# Finding the strain along [001] under uniaxial stress that gives SnPb2S3 (I4/mmm) a chosen uniaxial stress

Our target is a uniaxial stress of -2.445 GPa for SnPb2S3 (I4/mmm), with a tolerance of 0.200 GPa. The setting we vary is the strain along [001] under uniaxial stress, and each run uses SCAN in VASP 6.6.1. The workflow can run calculations only at -1.5, -0.75, +0.75 and +1.5 %.

Our first setting is -0.75 %. The result is -1.101 GPa.

The next run uses -1.5 %. It was chosen because the value so far is too high and because more stretching needs more tensile stress. The result is -2.326 GPa. Since this is close enough to -2.445 GPa, within the tolerance, no further runs are needed. The search took two runs in total.